Here there are 11 films with (010) faces, and the goal is the one whose ionisation energy comes to 5.732 eV, within 0.080 eV. Each candidate is calculated separately with HSE06@PBE, using GPAW 26.7.0. The geometries used here come from an earlier relaxation with r2SCAN. To start with, this is the band gap of each candidate from earlier calculations:

| candidate | crystal structure | film | band gap (eV) |
|---|---|---|---|
| IrAs2(010) | P2_1/c | 6.1 Å | 0.84 |
| Nb2O5(010) | Pmmn | 12.9 Å | 3.32 |
| Ga3As2P(010) | Imm2 | 11.8 Å | 1.59 |
| BaCSNCl(010) | P2_1/m | 7.0 Å | 4.93 |
| Ba3P4(010) | Fdd2 | 13.8 Å | 1.04 |
| GaAlAs2(010) | Cm | 8.0 Å | 2.26 |
| Al2GaAs3(010) | Imm2 | 6.1 Å | 0.98 |
| GeSnTe2(010) | Cm | 10.7 Å | 0.94 |
| AlGa4As5(010) | Cm | 8.1 Å | 1.72 |
| Ge2TeSe(010) | Cm | 10.1 Å | 1.17 |
| PbCl2(010) | Pnma | 4.5 Å | 4.27 |

Earlier results for films with (010) faces show that a larger band gap mostly goes with a higher ionisation energy, and we use that to pick the next candidate.

We start with Al2GaAs3(010), and its ionisation energy comes out as 5.580 eV. Since that is too low, Ge2TeSe(010), with a larger band gap of 1.17 eV, is next. Result: 5.134 eV. For Ge2TeSe(010) the rule of thumb fails, and the result drifts away from the target. So the band gap isn't everything, and we carry on. We're below the target, so we pick AlGa4As5(010), whose band gap of 1.72 eV is larger. That gives 5.448 eV. The linear estimate from the last two results is a band gap of about 2.22 eV. Of those left, GaAlAs2(010) is nearest, with 2.26 eV, and it comes out at 5.728 eV. This is the one we wanted, and the search ends after four runs.